At which strain along [11-20] under uniaxial stress does the volume per atom of MgGeO3 (R-3) reach 9.54 Å³, within 0.01 Å³? This is answered here by calculations with LDA in VASP 6.6.1. The runs were limited to -0.75, 0, +0.75 and +1.5 %, and any answer has to be chosen from among these settings.

At +1.5 %, the starting point, the result is 9.57 Å³. The value so far is too high. Since stretching a crystal usually gives it more volume, the next setting to try is 0 %, which gives 9.50 Å³. The last two results, joined by a straight line, reach the target at about +0.86 %. Taking the nearest available setting, +0.75 %, gives 9.54 Å³. Since this lies within the tolerance, the search is finished.

The following table gathers the runs from the text above, kept in the order in which they were done.

| strain (%) | volume per atom (Å³) |
|---|---|
| 1.5 | 9.57 |
| 0 | 9.50 |
| 0.75 | 9.54 |